Using GFN1-xTB in tblite 0.8.0, we look for the shear strain between [11-20] and [1-100] that brings the band gap of SiC (R3m) to 1.948 eV, with a tolerance of 0.020 eV. All calculations start from crystal structures relaxed with PBEsol. The available settings are limited to 0, +2.25, +4.5 and +6.75 %.

We start at 0 % and get 2.177 eV. The value from the first run, made at one end of the range of settings, is too high. The remaining candidates all lie on one side of it. Taking +2.25 % next, we get 2.069 eV. The last two runs, joined by a straight line, put the target at roughly +4.8 %. At +4.5 %, the closest setting to that, the result is 1.952 eV. The result is close enough to the target, so we are done after three runs.